## Progress on finding a wanted linear thermal expansion coefficient at 300 K among crystals that contain strontium

We calculate the linear thermal expansion coefficient at 300 K of 11 crystals that contain strontium one by one with PBEsol in VASP until one reaches 18.70 ×10⁻⁶/K within 0.40 ×10⁻⁶/K. The table shows the bulk modulus of every candidate, taken from earlier calculations.

| candidate | structure | bulk modulus (GPa) |
|---|---|---|
| Ba2SrAl3Si3H3 | R3 | 53.9 |
| Sr3Ga3Si2GeH3 | R3 | 54.5 |
| Sr2FeH6 | Fm-3m | 54.6 |
| Sr6BiSbN2 | Fm-3m | 49.1 |
| SrSnB2O6 | R-3 | 114.0 |
| NaSrP | P-62m | 40.6 |
| BaSr2Hg3 | P-3m1 | 31.3 |
| SrTl | CsCl type | 29.9 |
| SrAl2 | cubic Laves | 51.7 |
| SrGa4 | Fmmm | 57.2 |
| SrMoO4 | I4_1/a | 72.0 |

The search relies on earlier results for crystals that contain strontium, in which a higher bulk modulus mostly comes with a smaller linear thermal expansion coefficient at 300 K. The first candidate is SrTl, and its linear thermal expansion coefficient at 300 K comes out at 20.93 ×10⁻⁶/K. Too high. We therefore turn to NaSrP, whose bulk modulus is higher at 40.6 GPa, and obtain 18.42 ×10⁻⁶/K. This is the crystal in question, and the search ends after two runs.